To find the pressure at which CoNi4Si10 (I4/m) has a density of 4.95 g/cm³ (within 0.01 g/cm³), I ran a series of SevenNet-l3i5 calculations with SevenNet 0.13.0. Keep in mind that the available settings are limited to 0, 2.5, 5 and 10 GPa.

The first run, at 2.5 GPa, gives 4.89 g/cm³. Because pressure raises the density, a result that is too low points toward 5 GPa. Running that setting gives 4.95 g/cm³. So 5 GPa is the answer, giving 4.95 g/cm³, and the search needed two runs.